The question is which thickness of a film with (001) faces gives TiO2 (P2_1/c) an electron affinity of 4.86 eV, to within 0.01 eV. I answered it with r2SCAN calculations in VASP 6.6.1. All structures had been relaxed with PBEsol before these runs. Runs are only available at 4.9, 7.4, 9.9 and 12.3 Å.

First run at 12.3 Å, result 4.91 eV. The value from the first run, at the edge of the available settings, is too high. That leaves one direction only, and 7.4 Å gives 4.75 eV. With the target between the runs at 7.4 Å and 12.3 Å, the next run is at 9.9 Å, giving 4.86 eV. This is within the tolerance, and the search is done.